Task: find the strain along [100] under uniaxial stress at which Al2In2Sb2AsP (Pmm2) has a density of 4.653 g/cm³ ± 0.005 g/cm³, using PBE in VASP 6.6.1. Only -4.5, -3, -1.5 and 0 % are available as settings for the runs.

A first calculation at −3 % yields 4.616 g/cm³.

The current result is too low. Because stretching a crystal usually lowers its density, the step goes to −4.5 %. It gives 4.655 g/cm³.

The result is close enough to 4.653 g/cm³, and the search ends here.

Between the runs, interpolation gives about −4.42 % for a value of exactly 4.653 g/cm³.